The target is a density of 3.364 g/cm³ for VGaS4 (Cmcm), within 0.008 g/cm³. The setting to vary is the biaxial strain in the (001) plane. Each run uses PBEsol in VASP. The available settings are -1.6, -0.8, 0, +0.8 and +1.6 %, and no others.

We begin at +1.6 % and get 3.325 g/cm³. The result is too low. Recall that stretching a crystal usually lowers its density. We therefore try +0.8 % and get 3.368 g/cm³.

This is within the tolerance of the target value. We stop here after two runs. Between the runs, the value would be exactly 3.364 g/cm³ at about +0.874 %.